### Setting thickness of a film with (100) faces to reach a given density of states near the Fermi level in Ti3Al2Ga (C2/m)

The thickness of a film with (100) faces giving Ti3Al2Ga (C2/m) a density of states near the Fermi level of 0.938 states/eV per atom (within 0.020 states/eV per atom) is sought. Each run uses r2SCAN in VASP. Runs are available only at 4.2, 8.4, 12.6 and 16.9 Å.

First run at 12.6 Å gives 0.981 states/eV per atom. High by more than the tolerance. Second point at 4.2 Å: 1.578 states/eV per atom. Reverse direction, to 16.9 Å: 0.924 states/eV per atom. That meets the tolerance. No further runs needed.